## GaSb (zinc blende): determination of the thickness of a film with (110) faces required for a specified surface energy

The aim is to establish, by LDA calculations in SIESTA 5.4.2, the thickness of a film with (110) faces at which the surface energy of GaSb (zinc blende) equals 0.665 J/m² to within 0.003 J/m². Calculations can only be run at the following settings: 4.3, 8.6, 12.8 and 17.1 Å.

We began at 4.3 Å, which gives 0.572 J/m². Because the first setting was at the edge of the range and its value was too low, the remaining settings all lie in one direction. 12.8 Å follows and returns 0.672 J/m². The target lies between the results at 4.3 Å and 12.8 Å, so the next run was at 8.6 Å, between them. It gives 0.665 J/m². That is close enough to the target, and the search stops at this point.